**Data for TiB (Pnma): density against biaxial strain in the (100) plane**

Sought: the biaxial strain in the (100) plane that gives TiB (Pnma) a density of 4.48 g/cm³, within 0.01 g/cm³. All runs were made with CHGNet 0.3.0 in the chgnet package. No settings other than 0, +1, +2 and +3 % were considered in the calculations.

The value obtained in the first run, at +1 %, is 4.51 g/cm³. The next run used +3 %, which gave 4.46 g/cm³. This setting was chosen on the side indicated by physics, since stretching a crystal usually lowers its density and the preceding value was too high. A linear estimate through the last two results gives about +2.2 %. The closest available setting, +2 %, is used next and yields 4.48 g/cm³. The target 4.48 g/cm³ is thereby reached within the tolerance, and no further runs were made.